# Tuning the strain normal to the plane of TiVGe2 (Pmm2) by biaxial strain in the (100) plane

The question is which biaxial strain in the (100) plane brings the strain normal to the plane of TiVGe2 (Pmm2) to −1.500 %, within 0.400 %. Each run uses PBEsol in VASP. Only the settings -3, -1.5, +1.5 and +3 % are available for runs.

The first run, at −1.5 %, gives 2.252 %. The value so far is too high. Since a crystal that is stretched in a plane usually gets thinner across it, the next run uses +3 %, which gives −2.621 %. A straight line through the last two runs reaches the target at about +2.0 %. The nearest available setting, +1.5 %, gives −1.613 %. That meets the target: at +1.5 %, the result is −1.613 %, against −1.500 %, after three runs.